# Finding the strain along [0001] under uniaxial stress that gives AlB5N6 (R3) the wanted minimum direct gap

Calculations with SIESTA at the PBEsol level are employed to determine the strain along [0001] under uniaxial stress at which the minimum direct gap of AlB5N6 (R3) equals 5.50 eV within 0.01 eV. Before these calculations, all structures were relaxed using PBE. Because runs can be performed only at -1, 0, +1 and +2 %, the discussion that follows is confined to these settings.

A calculation at 0 % provides the starting value of 5.53 eV. This value is too high, and since a single run cannot show which direction to take, a second run is made at −1 %, giving 5.58 eV. Drawing a straight line through the last two points suggests roughly +0.6 %, so the run is made at the nearest setting, +1 %, which yields 5.48 eV. The target of 5.50 eV falls between the results for 0 % and +1 %, two neighbouring settings, and since neither is within the tolerance, the search concluded without a match. The closest result is that of +1 %, at 5.48 eV, while a straight line between the two points meets the target at about +0.6 %.